Among 12 crystals that contain germanium, we looked for a crystal whose elastic constant C11 came to 91.36 GPa, to within 4.00 GPa, running rev-vdW-DF2 in CP2K 2026.2 for one candidate at a time.

The table below gave the formation energy for every candidate, taken from earlier calculations.

| candidate | structure | formation energy (eV/atom) |
|---|---|---|
| ScGe2SbTe5 | R3m | −0.422 |
| GeSn | wurtzite | 0.060 |
| Ge4Se3S | R3m | −0.346 |
| Ge2TeS | P4/mmm | −0.173 |
| Ge4SeS3 | R3m | −0.404 |
| Ge3C | R3m | 0.574 |
| Si3Ge5Pb2 | I-4m2 | 0.201 |
| GeSb2Te2Se2 | R3m | −0.177 |
| GeSnTeSe | R3m | −0.326 |
| ScGeBiTe4 | R3m | −0.559 |
| HfTaGe2 | P4/mmm | −0.237 |
| Sc3GaGe | Pm-3m | −0.156 |

We relied on a trend from earlier results for crystals that contain germanium: a higher formation energy mostly came with a higher elastic constant C11.

First up was GeSb2Te2Se2. Its elastic constant C11 was 80.71 GPa. The value was too low. Next came Sc3GaGe, a crystal with a higher formation energy (−0.156 eV/atom), and it gave 168.06 GPa. It was too high, so we went for a crystal with a lower formation energy. That was Ge2TeS, at −0.173 eV/atom, and it came out at 107.46 GPa. So this is where the search ended. From the results so far and the rule we followed, the crystal we wanted should have had a formation energy between −0.177 eV/atom and −0.173 eV/atom, but none of the untried candidates fell in that range. The closest we got was GeSb2Te2Se2, at 80.71 GPa, and that was after three runs.